# Ca2SeSO6 (Pmn2_1): biaxial strain in the (001) plane required for a given volume per atom

This report covers a search for the biaxial strain in the (001) plane that gives Ca2SeSO6 (Pmn2_1) a volume per atom of 15.13 Å³ within 0.02 Å³, based on PBE calculations in VASP. Only 0, +1.2, +2.4 and +3.6 % are available as settings for the runs.

The initial calculation is made at +1.2 % and returns 14.86 Å³. The result so far is too low, and stretching a crystal usually gives it more volume. On that basis the search continues with +3.6 %, which returns 15.14 Å³. This agrees with the target within tolerance, which ends the search.